Finding the biaxial strain in the plane normal to [111] that sets the shortest interatomic distance of CdTe (rock salt)

Goal: find the biaxial strain in the plane normal to [111] that gives CdTe (rock salt) a shortest interatomic distance of 2.984 Å, to within 0.003 Å. Each run is a PBEsol calculation in the unnamed plane-wave code. The search is limited to -1.78, -0.86, 0 and +4.83 %. Runs at other settings are not possible.

A first calculation at 0 % returns 3.000 Å. So far the result is too high. We know that stretching a crystal usually moves its atoms apart. This points to -0.86 %, which gives 2.993 Å. From the last two runs, a straight line hits the target at roughly -1.97 %. At -1.78 %, the closest setting, the result is 2.986 Å. This is within the tolerance, so the search ends.